Target: a substitution energy of 2.867 eV, within 0.100 eV, among 11 point defects in crystals that contain germanium. Each candidate is calculated separately with SevenNet-0+D3(BJ) in SevenNet. For each candidate, the distance to the site's neighbours from earlier calculations is as follows.

| candidate | crystal structure | defect | mean distance to neighbours (Å) |
|---|---|---|---|
| Si5GeN8 | Pm | C-doped, cell of 42 atoms | 1.75 |
| Si2GeN4 | Pm | C-doped, cell of 28 atoms | 1.78 |
| GeSn3O8 | Pmmm | F-doped, cell of 24 atoms | 2.15 |
| BaGeP2O8 | C2/m | Cl-doped, cell of 36 atoms | 2.08 |
| Si2Ge2SnC | P3m1 | Bi-doped, cell of 24 atoms | 2.71 |
| MgZnGe2O6 | R3 | Au-doped, cell of 40 atoms | 2.08 |
| Hf2SiGeO8 | I-4 | Zr-doped, cell of 24 atoms | 2.22 |
| SiGe4Sn | P3m1 | N-doped, cell of 36 atoms | 2.06 |
| Si3Ge3N8 | P-6 | C-doped, cell of 28 atoms | 1.88 |
| Cu2GeO4 | I4_1/amd | S-doped, cell of 28 atoms | 2.17 |
| SiGeO4 | Cmmm | F-doped, cell of 24 atoms | 2.01 |

For point defects in crystals that contain germanium, previous results show the substitution energy is mostly lower where the distance to the site's neighbours is larger. We use this to pick the next candidate. C-doped Si5GeN8 goes first and comes out at 3.701 eV. The result is above the target, so the next candidate should have a larger distance to the site's neighbours. C-doped Si3Ge3N8 has 1.88 Å and comes out at 2.839 eV. This crystal fits the target of 2.867 eV. The search ends here.